The question addressed here is at which pressure the lattice parameter c of HgSiO3 (C2/m) comes to 5.9668 Å, allowing a deviation of 0.0005 Å. Calculations with MACE-MPA-0, run in MACE 0.3.16, are used to answer it. Because runs are possible only at 0, 2, 4 and 6 GPa, any setting outside this list lies beyond what the data set can address.

The initial run is made at 6 GPa and gives 5.9574 Å. The result up to here was too low. Given that pressure usually shortens the lattice parameters, the appropriate next setting was 2 GPa, and it gave 5.9645 Å. According to a linear estimate based on the last two runs, the target is reached at about 0.7 GPa. The nearest available setting is 0 GPa, where the result is 5.9670 Å. The result falls within the tolerance around the target 5.9668 Å, which ended the search after three runs.